The task is to find the thickness of a film with (10-10) faces at which V2C (CdI2 type) has a density of states near the Fermi level of 0.839 states/eV per atom, within 0.030 states/eV per atom. Calculations with PBEsol, run in Quantum ESPRESSO, provide the answer. The available runs cover 5, 7.5, 9.9 and 12.4 Å and nothing in between.

Starting from 7.5 Å, the calculation gives 1.026 states/eV per atom. To see which way the value moves after a first result that is too high, we add a run at 12.4 Å and obtain 0.774 states/eV per atom.

The target lies between the results at 7.5 Å and 12.4 Å, so the next run goes to 9.9 Å, between the two. It gives 0.848 states/eV per atom. With the target reached within the tolerance, no further runs are needed. In total the search took three runs.